I look for a shear modulus of 164.7 GPa, within 6.0 GPa, among 13 crystals that contain boron. The calculations are done with PET-OMAD-S in UPET, one crystal at a time.

From earlier calculations I already know the formation energy of each candidate:

| candidate | structure | formation energy (eV/atom) |
|---|---|---|
| In7BAs8 | Pmm2 | −0.071 |
| AlBP2 | R3m | −0.219 |
| Sc3AlBN5 | Cm | −1.433 |
| Li3Zr2Ir3B | R3m | −0.408 |
| Al2B4Sb2AsP3 | Cm | 0.005 |
| B5As2PN2 | R3m | −0.097 |
| YIn2BN4 | I4/mmm | −0.098 |
| InBN2 | I-42d | −0.389 |
| B3AsN2 | I-4m2 | −0.336 |
| NbMo2B6 | R-3m | −0.482 |
| SrB2C2 | I4/mcm | −0.311 |
| Al5B2As7 | R3m | −0.138 |
| V6BC3 | Amm2 | −0.600 |

Among crystals that contain boron, a higher formation energy has mostly gone with a lower shear modulus in earlier results, so I let that steer the search. For In7BAs8, the first candidate, I find 25.1 GPa. The result is too low. The next candidate should have a lower formation energy, so I take V6BC3, with −0.600 eV/atom, and obtain 199.8 GPa. A straight line through the last two results puts the target at a formation energy of about −0.494 eV/atom. Of the crystals left, NbMo2B6 comes nearest, at −0.482 eV/atom, and it gives 168.8 GPa. The result lies within the tolerance of the target, which makes this the crystal I wanted.